## Screening crystals that contain aluminium by band gap

Which of 10 crystals that contain aluminium has a band gap of 4.507 eV, within 0.200 eV? To find out, I calculated the band gap of the candidates one at a time with revTPSS in VASP 6.6.1. Before these calculations, the structures were relaxed with PBEsol. Each candidate's mean atomic mass, known in advance, is given below:

| candidate | structure | mean atomic mass (u) |
|---|---|---|
| Al5Ni2CuRu2 | P2/m | 52 |
| YAlN2 | P3m1 | 36 |
| AlGaInAs3 | P1 | 73 |
| InAlSb2 | F-43m | 96 |
| AlIn2AsN2 | P3m1 | 60 |
| YScAl2O6 | R3 | 28 |
| AlB2Sb2P | P3m1 | 54 |
| Ta3Al2Mo3C4 | P3m1 | 78 |
| AlCoIr2 | P3m1 | 118 |
| LaAlO3 | cubic perovskite | 43 |

To choose the next candidate, I relied on earlier results for crystals that contain aluminium: those with a higher mean atomic mass mostly show a smaller band gap.

I began with AlGaInAs3, whose band gap came out as 0.779 eV. The result being too low, the next candidate was YScAl2O6, which has a lower mean atomic mass (28 u). It gave 4.923 eV. The last two results, taken on a straight line, point to a mean atomic mass of about 33 u. With 36 u, YAlN2 comes nearest of the remaining candidates, and its result was 1.741 eV. I regret that the search ended without finding a crystal that meets the requirement. By the rule that guided it and by the results obtained, the mean atomic mass of the wanted crystal should fall between 28 u and 36 u. No untried candidate lies in that interval. Of all the crystals computed, YScAl2O6 came closest, with 4.923 eV.